# Matching a wanted formation energy across crystals of space group I4_1/a

Using MACE 0.3.16 with MACE-MPA-0, the workflow calculates the formation energy of 10 crystals of space group I4_1/a one by one until it finds a value of −0.9990 eV/atom, within 0.0700 eV/atom.

As a starting point, the workflow draws on earlier calculations of the volume per atom, listed here for every candidate.

```
candidate	volume per atom (Å³)
SrWS4	26.36
MgCu2O4	10.06
ZrSnO4	11.94
TaO2	11.92
ZrSiO4	10.26
ZrGeO4	10.87
CeAsO4	13.27
NbAlO4	10.12
HfGeO4	10.55
Au2PbO4	14.60
```

For crystals of space group I4_1/a, a larger volume per atom has mostly been found together with a higher formation energy in earlier results. The search uses this to decide which candidate to calculate next. Starting the search, CeAsO4 is calculated first and gives −2.4258 eV/atom. Since the result lies below the target, a crystal with a larger volume per atom is taken next: SrWS4, at 26.36 Å³, which gives −0.9843 eV/atom. Since the result lies within the tolerance around the target of −0.9990 eV/atom, this crystal is the one sought, and the search is complete.